Finding the strain along [100] under uniaxial stress that gives GaCuSe2 (I-42d) its wanted transverse strain

This search asks at which strain along [100] under uniaxial stress GaCuSe2 (I-42d) reaches a transverse strain of 0.57 %, within 0.06 %. The unnamed code with r2SCAN+D3(BJ)-ATM supplies the values. Only the settings -1.6, -0.8, +0.8 and +1.6 % are available for a run, and the search stays within them.

Starting at +1.6 %, we find −0.58 %. So far the value is too low. We know that a crystal that is stretched in one direction usually shrinks across it. This points to +0.8 % as the next setting, and it yields −0.29 %. A linear estimate from the last two runs puts the target near −1.57 %. We run the nearest available setting, −1.6 %, and obtain 0.61 %. This meets the target of 0.57 % within the tolerance, after three runs in total.